This search varies the biaxial strain in the (0001) plane for ZnGeN2 (R-3m). The target is a density of 7.520 g/cm³, give or take 0.020 g/cm³. The calculations use PBEsol in VASP. Calculations can be done for -3.6, -2.4, -1.2 and 0 % and for no other setting.

A run at 0 % comes first. It gives 7.249 g/cm³. So far the result is too low. Since stretching a crystal usually lowers its density, the next run uses -2.4 %. The result is 7.528 g/cm³. This is close enough to the target of 7.520 g/cm³. The search is complete.